Calculations in the unnamed code with r2SCAN give the formation energy of one candidate at a time. The search covers 9 crystals that contain aluminium. The target is −1.9587 eV/atom, within 0.0700 eV/atom. We start from earlier calculations. They give the following volume per atom for the candidates.

```
candidate     structure  volume per atom (Å³)
Sc4AlN5            I4/m                 10.82
Al2AgAuS4           I-4                 21.01
Al2Ga2SbAs2P         P2                 23.68
GaAlAs2          P4/mmm                 18.58
Zr3Al3Cu2Pd       P-62m                 16.90
YAlO3              Imma                 10.12
AlIn5SbAs3PN         P1                 25.43
AlP             WC type                 16.63
Al2Ru              Fddd                 13.74
```

Among crystals that contain aluminium, a larger volume per atom mostly goes with a higher formation energy. Earlier results show this. We use it to pick the next candidate. First up: YAlO3, with a formation energy of −3.6227 eV/atom. Too low. We move to a larger volume per atom and pick GaAlAs2 (18.58 Å³). The result is −0.1503 eV/atom. Draw a straight line through the last two results. It reaches the target near a volume per atom of 14.17 Å³. The closest remaining candidate is Al2Ru (13.74 Å³), which gives −0.7733 eV/atom. That is too high. So a crystal with a smaller volume per atom comes next: Sc4AlN5, whose volume per atom is 10.82 Å³. It gives −1.9614 eV/atom. The result matches −1.9587 eV/atom within the tolerance. The search among the crystals stops here.